Our aim is a volume per atom of 22.71 Å³ for La2H2C (I-4m2), within 0.30 Å³, by choosing the pressure. We find the right setting through LAK calculations done with VASP. Keep in mind that runs are possible at 0, 2, 4, 6 and 8 GPa and at no other settings.

The first run, at 0 GPa, gives 27.00 Å³. The result is too high. Physics helps with the next choice here: pressure lowers the volume per atom. Following this, we move to 4 GPa, which gives 24.10 Å³.

If we draw a straight line through the last two results, it meets the target near 5.9 GPa. We therefore run at 6 GPa, the closest available setting, and obtain 22.86 Å³. That lies close enough to the target of 22.71 Å³, and the search is complete after three runs.